Using PBE in SIESTA 5.4.2, we look for the biaxial strain in the (010) plane that brings the band gap of HfGe2N4 (Pm) to 1.50 eV, within 0.03 eV. The crystal structures were relaxed beforehand with PBEsol, and these calculations start from those structures. What we have to work with is a fixed set of settings, namely 0, +1.5, +3 and +4.5 %.

We start at 0 %, which gives 1.56 eV.

The first run lay at the limit of the available settings, and its value is too high. Of the settings left, +1.5 % is taken next. The result is 1.42 eV. Here the search ends without a setting that works. The target of 1.50 eV lies between the results for 0 % and +1.5 %, which are neighbours among the available settings, but neither result is within the tolerance. The closer of the two is 0 %, with 1.56 eV, and a straight line between the two results would reach the target at about +0.6 %.